To find the biaxial strain in the (100) plane that brings the volume per atom of Al2GaBN4 (I-42m) to 9.17 Å³ (within 0.01 Å³), I ran a series of PET-MAD-S 1.6+D3(BJ) calculations with UPET. The settings available are -0.8, 0, +0.8 and +1.6 %. No other values can be run.

At 0 % the result is 9.24 Å³. The value so far is too high. Since stretching a crystal usually gives it more volume, the next setting to try is −0.8 %, and that gives 9.16 Å³. −0.8 % is the answer, with 9.16 Å³, reached in two runs.